For Hf2WMoN4 (C2/m), we want a lattice parameter c of 5.089 Å (within 0.001 Å) and ask which pressure gives it. Calculations with PBE in CP2K were used to find out. The runs were limited to 0, 1.5, 3 and 4.5 GPa, so no other settings were available to us.

At 0 GPa, the result is 5.099 Å. Our current value is too high. From physics we expect that pressure usually shortens the lattice parameters. Following that, we chose 3 GPa, and it gave 5.080 Å. Drawing a straight line through the last two results puts the target near 1.6 GPa, so we ran the closest available setting, 1.5 GPa, and got 5.089 Å. That lies within the tolerance of the target, so no more runs are needed.

The table below lists all the runs described above, in the order in which they were made.

```
pressure (GPa)  c (Å)
0               5.099
3               5.080
1.5             5.089
```